## A search for a wanted surface energy among films with (110) faces

Which of 13 films with (110) faces has a surface energy of 1.402 J/m², within 0.060 J/m²? Calculations in SevenNet 0.13.0 with SevenNet-0+D3(BJ) answer this, one candidate after another.

For each candidate, earlier calculations provide the mean nearest-neighbour distance. The table collects these values.

```
candidate	crystal structure	film	mean nearest-neighbour distance (Å)
MgSe(110)	zinc blende	8.4 Å	2.5205
BeO(110)	P4_2/mnm	11.4 Å	1.5458
GaSb(110)	zinc blende	10.7 Å	2.6422
Sc2Si2O7(110)	C2/m	5.1 Å	1.7143
SrO(110)	rock salt	9.0 Å	2.4672
InP(110)	zinc blende	12.5 Å	2.5307
Ba2YNbO6(110)	Fm-3m	8.9 Å	2.1765
InAlN2(110)	I-42d	8.4 Å	1.9211
Cs3I2Br(110)	P4/mmm	9.4 Å	3.8165
SiGeO4(110)	C222_1	15.0 Å	1.6508
MgSnP2(110)	I-42d	4.2 Å	2.4646
ZrNF(110)	half-Heusler	3.6 Å	2.0486
CdSe(110)	zinc blende	8.6 Å	2.6162
```

Within films with (110) faces, crystals with a larger mean nearest-neighbour distance mostly show a lower surface energy. This comes from earlier results. It guides which candidate we try. The search begins with InP(110), which gives 0.748 J/m². This result is too low. A crystal with a smaller mean nearest-neighbour distance is tried next. That is Ba2YNbO6(110), with a mean nearest-neighbour distance of 2.1765 Å. It gives 1.443 J/m². The result lies within the tolerance. So this is the crystal sought.